The question addressed is at which pressure the minimum direct gap of K5ICl4 (R-3m) comes to 4.022 eV, within 0.020 eV. It is answered with vdW-DF-cx calculations in SIESTA. Only the settings 0, 1, 2 and 4 GPa are available for runs.

The initial calculation is performed at 0 GPa and yields 3.825 eV. 2 GPa was chosen next and gave 4.011 eV. It was selected because the first run, made at an extreme setting, gave a value that was too low, which leaves only the settings on one side. This lies within the tolerance of the target, and the search is stopped here.